For ZnS (zinc blende), the pressure is sought at which the lattice parameter a comes to 5.31 Å (within 0.01 Å). Calculations with Stillinger-Weber in LAMMPS were used for this. It should be kept in mind that calculations are possible at 0, 1.5, 3, 4.5 and 6 GPa and at no other settings.

At 0 GPa, a value of 5.41 Å is obtained. The value so far is too high. Since pressure usually shortens the lattice parameters, the next run uses 1.5 GPa, which gives 5.38 Å.

From a straight line through the two most recent results, the target should be met near 5.0 GPa. The run was made at 4.5 GPa, the nearest possible setting, giving 5.33 Å. A straight line through the last two runs reaches the target at about 5.7 GPa. The nearest available setting is 6 GPa, which gives 5.31 Å. The result is close enough to the target of 5.31 Å, and four runs were needed in total.

All runs described above are listed below in the order in which they were carried out.

| pressure (GPa) | a (Å) |
|---|---|
| 0 | 5.41 |
| 1.5 | 5.38 |
| 4.5 | 5.33 |
| 6 | 5.31 |